Setting the biaxial strain in the (10-10) plane to obtain a target strain normal to the plane for Mo2C (CdI2 type)

The task is to find the biaxial strain in the (10-10) plane at which Mo2C (CdI2 type) has a strain normal to the plane of 0.58 %, to within 0.10 %, using calculations with r2SCAN in the unnamed plane-wave code. The set of possible settings is fixed: runs can be made at -1.5, -0.75, +0.75 and +1.5 %, but not at any other value.

The first calculation, at +0.75 %, yields -0.52 %. Our current result is too low, and we know that a crystal that is stretched in a plane usually gets thinner across it. This tells us which side of the range to search, and the next run, with -1.5 %, gives 1.09 %. Fitting a straight line through the last two runs, we expect the target at about -0.79 %, so the next run is at -0.75 %, the nearest possible setting. It gives 0.53 %. This result is within the tolerance, which completes the search.